The task is to find the thickness of a film with (001) faces at which Mo (bcc) has a density of states near the Fermi level of 1.375 states/eV per atom, within 0.020 states/eV per atom. Calculations with PBEsol, run in FLEUR, provide the answer. Before these calculations, the crystal structures were relaxed with r2SCAN. The available runs cover 6.3, 7.8, 9.4 and 11 Å and nothing in between.

At 9.4 Å, the first calculation yields 1.042 states/eV per atom. This falls short of the target, but with only one result the direction is unclear. A second run at 6.3 Å gives 1.443 states/eV per atom. The target lies between the results at 6.3 Å and 9.4 Å, so the next run goes to 7.8 Å, between the two. It gives 1.385 states/eV per atom. With the target reached within the tolerance, no further runs are needed. In total the search took three runs.

All of the runs discussed above are gathered here in the order they were performed.

```json
[
  {"thickness (Å)": 9.4, "DOS within 0.2 eV of the Fermi level (states/eV per atom)": 1.042},
  {"thickness (Å)": 6.3, "DOS within 0.2 eV of the Fermi level (states/eV per atom)": 1.443},
  {"thickness (Å)": 7.8, "DOS within 0.2 eV of the Fermi level (states/eV per atom)": 1.385}
]
```